Calculations with PET-OMAD-S in UPET determine the thickness of a film with (100) faces at which MoP2 (C2/m) has a mean nearest-neighbour distance of 2.401 Å, to within 0.001 Å. Runs are available only at 3.7, 7.4, 11.1 and 14.7 Å.

First run, at 14.7 Å: 2.389 Å. The first run used the setting at one end of the range, and its value came out too low. That leaves only the settings on one side, so 7.4 Å is tried next. It gives 2.402 Å. The result lies within tolerance. Total: two runs.